Here the search is over 12 crystals of three elements for an effective hole mass of 1.4 mₑ, allowing 0.1 mₑ. The calculations are done one at a time with PBE in GPAW. Here is the band gap for each candidate, taken from earlier calculations:

```
candidate  structure  band gap (eV)
Ca2PbF6        P-3m1            4.8
Al6AsP5         P3m1            1.6
Hf5SnN8         R-3m            1.5
ZnTl2Br4        P2_1            3.5
TiSiO4         P-3m1            3.3
La3NbO7         Cmcm            2.9
LiAg3I4         C2/m            1.2
Sn3Pb4Te7       C2/m            0.4
Sr2Ta2O7       Fd-3m            1.7
GeTe4C            Cc            0.3
ScCrO3           R32            1.3
ScInTe3           Cc            1.1
```

To choose the next candidate, it helps that for crystals of three elements a larger band gap has mostly gone with a larger effective hole mass in earlier results.

I started with Sn3Pb4Te7, whose effective hole mass comes out as 0.1 mₑ.

Too low, so the next choice is Sr2Ta2O7, whose band gap is larger at 1.7 eV. The result is 1.4 mₑ.

This crystal matches the target within tolerance, which ends the search.